**Which strain along [100] under uniaxial stress gives the target uniaxial stress in Al6CoIr5 (Cmmm)**

At which strain along [100] under uniaxial stress does the uniaxial stress of Al6CoIr5 (Cmmm) reach -2.48 GPa, to within 0.60 GPa? Calculations with PET-OMat-S in UPET answer this. Runs are possible only at -2, -1, +1 and +2 %.

A first run is made at +2 %. It gives 5.54 GPa. +1 % is tried next because the value so far is too high and more stretching needs more tensile stress. The result is 2.81 GPa.

A straight line through the two latest points meets the target at roughly -0.9 %. Next is -1 %, the nearest available, giving -2.85 GPa. This is close enough, and the search ends.